The task is to find which of 9 crystals of space group P3m1 has a minimum optical phonon frequency of 154 cm⁻¹, to within 5 cm⁻¹. Calculations with PBEsol in VASP give the minimum optical phonon frequency of one candidate at a time.

The following table reports the bulk modulus of each candidate as known from earlier calculations.

```
candidate   bulk modulus (GPa)
InSiCN                   172.2
MnFe2Co                  313.5
SrHfS3                    70.3
MgSiN2                   158.6
CaMgTe2                   30.2
Zn2CdHgSe4                56.2
Si2PbC3                  167.0
Ta2NbCN2                 334.1
Al2GaP2N                 103.2
```

Among crystals of space group P3m1, a higher bulk modulus mostly goes with a higher minimum optical phonon frequency, as earlier results show. The search uses this to pick candidates.

For the first candidate, Al2GaP2N, the calculation gives 80 cm⁻¹.

Since the value is too low, the search moves to InSiCN, whose bulk modulus is higher at 172.2 GPa. Its result is 155 cm⁻¹.

This matches the target of 154 cm⁻¹, and the search stops after two runs.